Task: among 12 crystals that contain strontium, find one with a band gap of 3.345 eV (tolerance 0.200 eV). Method: PBE+D3(BJ), in Quantum ESPRESSO 7.5, one candidate per run. The geometries used here come from a relaxation with PBEsol. The mean atomic mass of each candidate is already known:

| candidate | structure | mean atomic mass (u) |
|---|---|---|
| BaSrO4 | Pmn2_1 | 48.2 |
| Sr2NCl | R-3m | 56.2 |
| Sr6SbPN2 | P4/mmm | 70.6 |
| SrCa3O4 | R-3m | 34.0 |
| SrCd3O4 | R-3m | 61.1 |
| BaSrAg4O4 | I-4m2 | 72.0 |
| BaSrPb2S6 | I-42m | 83.2 |
| SrC2S2N2 | C2/c | 29.1 |
| CsSrF3 | cubic perovskite | 55.5 |
| SrCaSbI | P4/mmm | 94.1 |
| BaSrZnAs2 | P3m1 | 88.0 |
| SrCaPI | Pmm2 | 71.4 |

The choice is guided by earlier results for crystals that contain strontium, in which those with a higher mean atomic mass mostly have a smaller band gap. Starting with Sr2NCl, the band gap comes out as 1.858 eV. Since the last result is too low, the next candidate has a lower mean atomic mass: BaSrO4, at 48.2 u, giving 2.546 eV. Estimate (straight line, last two results): mean atomic mass of 38.9 u. Remaining candidate closest to it: SrCa3O4, 34.0 u. Result: 3.462 eV. The target is 3.345 eV, and this crystal meets it. Total: three runs.